At what biaxial strain in the (001) plane does CaMgAsI (Pmm2) arrive at a mean nearest-neighbour distance of 2.7196 Å, give or take 0.0010 Å? The search below answers this with PET-OMat-S+D3(BJ) calculations in UPET. Runs are available at 0, +1, +2 and +3 % and at no other settings.

To begin with, a run at 0 % gives 2.7118 Å.

So far the result is too low. Physics offers a guide here: stretching a crystal usually moves its atoms apart. Following that hint, the next run uses +1 % and yields 2.7196 Å.

This is within the tolerance of the target value, so no further runs are needed.